**The formation energy of crystals that contain hafnium and the search for a target value**

The question is which of 12 crystals that contain hafnium reaches a formation energy of -2.943 eV/atom, to within 0.100 eV/atom. Each candidate is calculated in turn using r2SCAN in VASP.

The mean nearest-neighbour distance of each candidate is known from earlier calculations and is listed in the table below.

| candidate | structure | mean nearest-neighbour distance (Å) |
|---|---|---|
| Hf2CN | P2/m | 2.27 |
| ZrHf2TaSi8 | C222 | 2.61 |
| Hf2SiGeO8 | P2/c | 1.75 |
| HfTiGe2O6 | P4/mmm | 2.10 |
| HfNF | half-Heusler | 2.22 |
| Zr2HfGeO8 | Amm2 | 1.96 |
| Hf4SiC3 | P6_3/mmc | 2.33 |
| HfPt2 | I4/mmm | 2.78 |
| ZrHfSi2O8 | Amm2 | 1.85 |
| NaSrHfNbO6 | F-43m | 2.16 |
| HfTi2W3N6 | P3m1 | 2.17 |
| HfGe | NiAs type | 2.75 |

For crystals that contain hafnium, earlier results show that a larger mean nearest-neighbour distance mostly goes with a higher formation energy, and the choice of candidates followed this trend.

Starting with ZrHf2TaSi8, the calculated formation energy is -0.473 eV/atom.

Because this is too high, we move to a smaller mean nearest-neighbour distance and calculate ZrHfSi2O8, whose mean nearest-neighbour distance is 1.85 Å. This gives -2.902 eV/atom.

The result matches the target of -2.943 eV/atom within the tolerance, so this crystal is the one sought.